## SiGe (Pmma): adjusting thickness of a hydrogen-capped film with (001) faces to reach a chosen electron affinity

This search fixes the thickness of a hydrogen-capped film with (001) faces for which SiGe (Pmma) reaches an electron affinity of 3.709 eV, give or take 0.020 eV. Calculations: PBEsol, GPAW. The only settings we can calculate are 5.5, 11.1, 16.6 and 22.2 Å.

We start at 5.5 Å and get 3.414 eV.

At the extreme setting tried first, the value is too low, so only one direction is open. The next run takes 11.1 Å and returns 3.721 eV.

This meets the target of 3.709 eV, so no further runs are needed.